Finding the biaxial strain in the (001) plane that gives Si3Ge (C2) a chosen density

We want to find the biaxial strain in the (001) plane at which the density of Si3Ge (C2) comes to 3.050 g/cm³, to within 0.009 g/cm³, and use PBEsol calculations in VASP for this purpose. It is worth keeping in mind that the runs are limited to a fixed set of settings, namely -4.5, -3, -1.5 and 0 %.

Our first run is at 0 %. It gives 2.984 g/cm³. Our current result is too low. We know from physics that stretching a crystal usually lowers its density. This points to -1.5 % as the next setting, and the calculation gives 3.049 g/cm³. This is within the tolerance of the target, so the search ends here.